**The density of states near the Fermi level of crystals that contain vanadium: a screening study**

Among 17 crystals that contain vanadium, a crystal with a density of states near the Fermi level of 0.58 states/eV per atom, within 0.04 states/eV per atom, is sought. Each candidate is calculated in turn with PBEsol using Elk 10.4.9. Structural relaxation preceded these calculations and was carried out with PBE. The mean atomic mass of each candidate is already known and is listed below.

| candidate | structure | mean atomic mass (u) |
|---|---|---|
| TaVC2 | R-3m | 63.98 |
| TiVC2 | R-3m | 30.71 |
| ZrVC2 | R-3m | 41.55 |
| VB | Cmcm | 30.88 |
| TiVCo2 | Pmm2 | 54.17 |
| HfTi2V2Si3 | Pm | 57.55 |
| Ti2V2Si3Ge | Pm | 44.31 |
| ScVC2 | R-3m | 29.98 |
| NbVC2 | P4/mmm | 41.97 |
| TiVW | Imma | 94.22 |
| VRuSi2 | P4/mmm | 52.05 |
| V3Ge | Pm-3n | 56.36 |
| ZrVN2 | P-6m2 | 42.55 |
| HfVW | Imma | 137.76 |
| VC | rock salt | 31.48 |
| VH2 | fluorite | 17.65 |
| ZrVSi | P4/nmm | 56.75 |

In earlier results for crystals that contain vanadium, the density of states near the Fermi level is mostly higher when the mean atomic mass is higher. This relation is used to select the next candidate.

1. First, VRuSi2 is calculated. Its density of states near the Fermi level is 0.83 states/eV per atom.
2. The value lies above the target, so VC, whose mean atomic mass is lower at 31.48 u, is calculated next. It gives 0.56 states/eV per atom.

The search ends here, since this crystal meets the target within the tolerance.